## Finding the share of As replaced by P that gives Al2SbAs (R3m) a chosen density

We want to find the share of As replaced by P at which Al2SbAs (R3m) has a density of 3.485 g/cm³, with a tolerance of 0.020 g/cm³. To do this, we run MACE-MPA-0 calculations in MACE at several settings. The calculations can only be run at the following settings: 0, 25, 50, 75 and 100 %.

A first run at 25 % returns 3.837 g/cm³. The value is above the target. With only one point we cannot yet say in which direction to move, so we try 0 % next and get 3.949 g/cm³. Since the result moved further from the target, we switch to the other side and run at 50 %, which yields 3.721 g/cm³. We moved in the right direction but stopped short of the target. Going on to 75 % gives 3.599 g/cm³. A linear estimate from the last two runs puts the target at roughly 98 %. The nearest setting available is 100 %, and the run there yields 3.471 g/cm³. This meets the target within the tolerance, and the search stops here. All together, five runs were made.